This section records a search for the biaxial strain in the (001) plane at which the volume per atom of CuO (P4_2/mmc) equals 10.501 Å³ to within 0.010 Å³. All runs used LDA in CP2K. Only the settings 0, +0.5, +1 and +1.5 % are open to calculation here.

I started at +1.5 %, which gives 10.692 Å³. The current value is too high. From physics, stretching a crystal usually gives it more volume. The next setting is therefore +0.5 %, and there the value is 10.562 Å³. A straight line through the two latest runs points to about +0.03 %. The nearest available setting is 0 %, where I obtained 10.499 Å³. With this result the search is finished, after three runs in total.